This search looks for the biaxial strain in the (100) plane that brings the volume per atom of HgCdTe2 (P-4m2) to 34.6 Å³, within 0.1 Å³, using Stillinger-Weber in LAMMPS 22 Jul 2025. Possible settings: -1, 0, +1 and +2 % only.

Run one is at 0 % and gives 33.8 Å³.

Current result too low, and stretching a crystal usually gives it more volume, so the search moves to +2 %. Result: 34.6 Å³.

This is within the tolerance, so the search ends.